### Finding the pressure at which B2AsN (P-4m2) reaches a wanted mean nearest-neighbour distance

Using VASP 6.6.1 with r2SCAN+D4, we search for the pressure at which the mean nearest-neighbour distance of B2AsN (P-4m2) equals 1.756 Å, allowing 0.001 Å. Runs can be performed at 0, 2, 4 and 8 GPa, but not at any intermediate setting.

Starting at 2 GPa, we obtain 1.772 Å. Given that pressure usually brings the atoms closer together, we step from a result that is too high to 4 GPa. There we find 1.766 Å. By a linear estimate the target lies near 7.3 GPa. The nearest setting we can use is 8 GPa, which gives 1.756 Å. The result falls within the tolerance, and no further runs are needed.